Using MACE-MPA-0 in MACE, the volume per atom is calculated for one candidate after another, in order to find which of 14 crystals that contain tellurium reaches 20.65 Å³ within 0.70 Å³.

The mean atomic mass is known for every candidate and is given in the following table.

| candidate | mean atomic mass (u) |
|---|---|
| ZnBeTeSe (R3m) | 70 |
| CoTe (NiAs type) | 93 |
| MnNiTe2 (P-3m1) | 92 |
| Mn5HgTe6 (P3m1) | 103 |
| GePb3TeSe3 (Cm) | 132 |
| HgPb3Te2S2 (P4/mmm) | 143 |
| ZnCd3Te2SeS (Pmm2) | 96 |
| RbKTe3 (Cmc2_1) | 101 |
| Mn4TeSe3 (Pmm2) | 73 |
| MnTe2 (Pa-3) | 103 |
| Ge2SnTe2Se (Imm2) | 100 |
| MgZn5Te6 (Cm) | 93 |
| GeBi2Te4 (I-4m2) | 143 |
| Zn6TeSO4 (Cm) | 51 |

Earlier results for crystals that contain tellurium show that those with a higher mean atomic mass mostly have a larger volume per atom. This guides the choice of candidates. The search begins with HgPb3Te2S2. Its volume per atom is calculated to be 30.95 Å³. The result lies above the target. The next choice is therefore MnTe2, whose mean atomic mass of 103 u is lower. Its result is 25.01 Å³. The last two results, joined by a straight line, point to a mean atomic mass of about 74 u. The nearest candidate left is Mn4TeSe3 (73 u), which gives 20.97 Å³. As this agrees with the target value of 20.65 Å³ within the tolerance, this crystal is the one sought.